At which biaxial strain in the (001) plane does the strain normal to the plane of Ti2W (I4/mmm) come to 1.058 %, within 0.200 %? To answer this, PBEsol calculations are run in VASP at several settings. Calculations are possible at -1.5, -0.75, +0.75 and +1.5 %. Settings in between these values are not covered.

The first run, at +0.75 %, gives -0.956 %.

The next setting follows from the fact that a crystal that is stretched in a plane usually gets thinner across it. Since the value so far is too low, the run is made at -0.75 %, and the result is 0.926 %. With this result inside the tolerance, the workflow stops, having used two runs in total.